### Band gap across a set of crystals that contain hafnium

Which of 16 crystals that contain hafnium has a band gap of 0.42 eV, within 0.10 eV? The band gap is calculated with WC in FLEUR, one candidate at a time. The geometries were taken from an earlier relaxation with PBEsol.

The table below gives the known mean atomic mass of every candidate.

| candidate | mean atomic mass (u) |
|---|---|
| HfTiSn2O6 (P4/mmm) | 56 |
| HfNiSn (half-Heusler) | 119 |
| Hf2ZnPd (Heusler) | 132 |
| HfPtRuSi2 (I-4m2) | 106 |
| Zr2HfCN2 (I4/mmm) | 67 |
| Hf2TiC3 (P2/m) | 73 |
| HfTiO4 (I4_1/a) | 48 |
| ZrHf3O8 (Pmmm) | 63 |
| CaHfCd2Sn4 (P4/mmm) | 115 |
| Sr2ZrHfO6 (I4/m) | 54 |
| HfGeO4 (P-4m2) | 53 |
| ZrHfCN (P3m1) | 74 |
| HfSnO4 (Cmmm) | 60 |
| Hf3SnO8 (P-4m2) | 65 |
| HfTaC2 (R-3m) | 96 |
| HfC (zinc blende) | 95 |

The choice is guided by earlier results for crystals that contain hafnium, in which a higher mean atomic mass mostly coincides with a smaller band gap. The search begins with Sr2ZrHfO6. Its band gap is 3.88 eV. The result exceeds the target. The next candidate therefore has a higher mean atomic mass: HfNiSn (119 u), which gives 0.41 eV. This result lies within the tolerance, so this crystal is the one looked for.